### Tuning the lattice parameter c of Cu2WSe2S2 (Fmm2) by pressure

For Cu2WSe2S2 (Fmm2), the pressure is sought at which the lattice parameter c equals 9.259 Å within a tolerance of 0.040 Å. The calculations use PBE+D3(BJ) in VASP. At settings other than 0, 2, 4 and 6 GPa, no runs could be done.

A first run is made at 4 GPa. It gives 9.497 Å.

It is known that pressure usually shortens the lattice parameters. With the current value too high, the search therefore moves to 6 GPa, where the result is 9.284 Å. With this value the tolerance is met, and the search is complete.